Finding the biaxial strain in the (110) plane that gives GdVO4 (I4_1/amd) a chosen mean nearest-neighbour distance

At what biaxial strain in the (110) plane does the mean nearest-neighbour distance of GdVO4 (I4_1/amd) come to 1.8486 Å, give or take 0.0004 Å? This search answers the question with PET-OMat-S calculations run in UPET 0.3.1. Runs are available at -2, -1, 0, +1 and +2 % and at no other settings.

The first run, at -2 %, gives 1.8408 Å. The value obtained so far is too low. Since stretching a crystal usually moves its atoms apart, the next run uses 0 %, which gives 1.8448 Å.

At +2 %, the available setting closest to the linear estimate of +1.9 % from the last two runs, the result is 1.8488 Å. That is within the tolerance, and the search stops here, after three runs in total.